The question was at which pressure the lattice parameter c of LaScO3 (P3m1) would reach 5.90 Å, within 0.01 Å. Calculations with MACE-MPA-0 in MACE were used to answer it. No settings other than 0, 3, 6 and 12 GPa could be used for the runs.

Starting at 0 GPa, the calculation gave 5.99 Å. The value obtained so far was too high. Since pressure usually shortens the lattice parameters, the next run used 6 GPa, which gave 5.83 Å. A straight line through the last two runs reached the target at about 3.4 GPa. The nearest available setting was 3 GPa, which gave 5.90 Å. It fell within the tolerance, so the search stopped at this point.